This section searches 14 crystals of space group Fddd for a density of 9.5 g/cm³, with a tolerance of 0.3 g/cm³. Each candidate is calculated in turn with PBE using VASP. The mean atomic mass of each candidate is already known and is listed below.

```
candidate  mean atomic mass (u)
NbSn2                       110
AlP2                         30
LiH2                          3
As                           75
TaSi2                        79
Nb2Br                        89
P                            31
Zr                           91
Ni                           59
ZrSi2                        49
Li2Rh                        39
Ho2O                        115
Rb                           85
VSi2                         36
```

Earlier results for crystals of space group Fddd show that those with a higher mean atomic mass mostly have a higher density. This guides the choice of candidates. The calculation for LiH2, taken first, yields 0.7 g/cm³. The result lies below the target. The search therefore moves to Ho2O, whose mean atomic mass is higher at 115 u, and obtains 9.7 g/cm³. With a value of 9.7 g/cm³, Ho2O meets the target of 9.5 g/cm³. The search took two runs.